Sought here is the strain along [100] under uniaxial stress at which Si2GeN4 (Pm) attains a minimum direct gap of 3.54 eV, within 0.01 eV, as calculated with PBE in GPAW 26.7.0. Runs are restricted to 0, +0.5, +1 and +1.5 %, and no intermediate settings can be computed.

With the first setting, 0 %, the value is 3.59 eV.

A value that is too high, from a first run at an extreme setting, leaves settings on one side only. Next in line was +1 %, which gave 3.54 eV.

That is close enough to 3.54 eV, so the search stops after two runs.